The strain along [0001] under uniaxial stress at which the density of Al5Mo (P6_322) reaches 4.223 g/cm³, within 0.005 g/cm³, is determined from PBEsol calculations performed with Quantum ESPRESSO 7.5. Runs could be performed at -2, -1, 0, +1 and +2 % only.

At +2 %, a value of 4.171 g/cm³ is obtained. Because stretching a crystal usually lowers its density and the current value was too low, +1 % was chosen for the next run, giving 4.197 g/cm³. From a straight line through the two most recent results, the target is expected at about 0.0 %. At 0 %, the nearest available setting, 4.223 g/cm³ is obtained. This result is within the tolerance, so the search was concluded.

Every run is reported in the table below in the order in which it was made.

```
strain (%)  density (g/cm³)
2                     4.171
1                     4.197
0                     4.223
```